I need the share of Ge replaced by Si at which Pt3Ge2 (Cmcm) has a longitudinal speed of sound of 4.39 km/s, with a tolerance of 0.02 km/s. To find it I ran MACE-MPA-0 calculations in MACE at several settings. For this check, calculations are possible at 25, 50, 75 and 100 % only, and I cannot add intermediate settings.

My first setting was 100 %, which gives 4.57 km/s. The first run was at the end of the setting range, and its value was too high. With only one direction left, I moved to 75 %, which gave 4.39 km/s. The run at 75 % gives 4.39 km/s and meets the target. In total I needed two runs.